Calculations with PBEsol in the unnamed plane-wave code locate the biaxial strain in the plane normal to [001] that brings the pressure of MoS2 (P6_3/mmc) to -5.6 GPa, within 0.2 GPa. Results are available solely for +0.6, +1.2, +1.8, +2.4 and +3 %.

Run one, at +0.6 %, gives -1.2 GPa. With the current value too high, the search moves to +1.2 %, because stretching a crystal lowers the pressure in it. This setting gives -2.4 GPa. A linear estimate places the target at about +2.80 %. The run at the nearest setting, +3 %, yields -5.5 GPa. As this lies within the tolerance, no further runs are needed. The search took three runs.